I looked for the biaxial strain in the (001) plane that brings the mean nearest-neighbour distance of Si2Ge4SnPb (I-4) to 2.4687 Å, within 0.0020 Å, using r2SCAN in VASP. The calculations can only be done at -2, -1, 0, +1 and +2 %. Any answer has to come from that set.

The first setting tried is +1 %, which gives 2.4862 Å.

As the value is too high and stretching a crystal usually moves its atoms apart, the search shifts to -1 %. That run gave 2.4677 Å. This one is inside the tolerance, which ends the search.